The goal is a density of 11.28 g/cm³ for Co6WMo (P-6m2), give or take 0.02 g/cm³. The question is what biaxial strain in the (0001) plane gets there. We use PET-OMat-S calculations in UPET 0.3.1 to find out. Runs were possible at a fixed set of settings only. These were -1, -0.5, 0, +0.5 and +1 %.

We start at 0 %. The result is 11.46 g/cm³. It is known that stretching a crystal usually lowers its density. With the value too high, the search turns to +1 %. The result there is 11.29 g/cm³. The target is reached, and the search ends after two runs.